Problem: find a crystal among 11 crystals of four elements with a band gap of 0.688 eV, within 0.070 eV. Method: calculate the band gap with PBE in VASP 6.6.1, candidate by candidate.

The following table gives the known mean atomic mass for each candidate.

```
candidate	mean atomic mass (u)
Cs2AgBiCl6 (Fm-3m)	79.5
SrLi2Nb2O7 (Cmcm)	33.3
Ga2In4Sb3As3 (Pmn2_1)	99.1
AlGa2In3P6 (Pm)	58.1
FeCuIr4Se8 (F-43m)	108.6
TiTaSiGe (Pmmn)	82.4
Mg2HfSnO6 (P4/mmm)	44.2
In8SbAsP6 (Cm)	81.3
Mg2ZnAsP (P3m1)	44.0
Al8Bi2SbAs5 (I-42m)	70.6
La2ScFeO6 (P4/mmm)	47.5
```

Earlier results for crystals of four elements show that those with a higher mean atomic mass mostly have a smaller band gap. This guides the choice.

The search starts with FeCuIr4Se8, which gives 0.000 eV. Too low. A lower mean atomic mass should help, so the next candidate is TiTaSiGe, with a mean atomic mass of 82.4 u. It gives 0.000 eV. Since the value is too low, we choose La2ScFeO6, whose mean atomic mass is lower, at 47.5 u. Its result is 0.000 eV. This is too low, so the next candidate should have a lower mean atomic mass: SrLi2Nb2O7, with 33.3 u. It gives 1.813 eV. From a straight line through the two latest results, we expect the target near a mean atomic mass of 42.1 u. The nearest remaining candidate is Mg2ZnAsP, with 44.0 u, which gives 0.648 eV. Its value matches the target of 0.688 eV within the tolerance, and the search stops after five runs.